To find out at which pressure the lattice parameter a of ZrO2 (P2_1/c) equals 5.10 Å within 0.01 Å, a series of PBE runs was made in GPAW. Runs exist for 0, 3, 6 and 12 GPa and for no other settings.

We start at 0 GPa, which gives 5.18 Å.

The value so far is too high. Since pressure usually shortens the lattice parameters, the next setting to try is 6 GPa, which gives 5.10 Å. That result is within the tolerance, which ends the search.